Finding the strain along [010] under uniaxial stress at which AlGaIn2Sb4 (Pmm2) reaches a target volume per atom

This section seeks the strain along [010] under uniaxial stress that brings the volume per atom of AlGaIn2Sb4 (Pmm2) to 30.871 Å³, within 0.030 Å³. The calculations are done with LDA in VASP. Within this work, runs are possible at -2, -1, 0, +1 and +2 % and at no other settings.

Starting at -2 %, the calculation gives 30.585 Å³.

It is known that stretching a crystal usually gives it more volume. With the present value too low, the next run therefore uses 0 %, which yields 30.873 Å³.

This is within the tolerance, so the search ends here.